Here we have 9 crystals that contain scandium, and we want the one whose band gap is 1.270 eV, give or take 0.050 eV. The band gap of each candidate gets calculated with G0W0@PBE in VASP, one after the other. For the structures, we used ones already relaxed with rev-vdW-DF2, a separate method from the one used here.

For every candidate, we already know the mean atomic mass, listed here:

| candidate | structure | mean atomic mass (u) |
|---|---|---|
| Sc2Ge2S5 | P-3m1 | 43.9 |
| ScGe2SbS5 | P3m1 | 52.5 |
| ScBN2 | P3m1 | 20.9 |
| ScGe2SbTe5 | P3m1 | 105.6 |
| Sc2Ge2Se5 | P-3m1 | 70.0 |
| ScInAsCl | R3m | 67.5 |
| ScGe2SbSe5 | P3m1 | 78.5 |
| ScGe2BiS5 | P3m1 | 62.2 |
| Sc2Ge2O5 | P-3m1 | 35.0 |

So for crystals that contain scandium, earlier results say the mean atomic mass and the band gap mostly move in opposite directions. A higher mean atomic mass tends to mean a smaller band gap, and we pick on that basis. We start with ScGe2BiS5, whose band gap comes out as 1.186 eV. Below the target. Next is ScGe2SbS5, whose mean atomic mass is lower at 52.5 u, giving 0.994 eV. Here the rule of thumb fails, since ScGe2SbS5 ends up further from the target, so something besides the mean atomic mass plays a part. As the result was below the target, the next candidate needed a lower mean atomic mass. Sc2Ge2S5, with 43.9 u, gave 1.256 eV. This is the crystal that meets 1.270 eV, and we stop.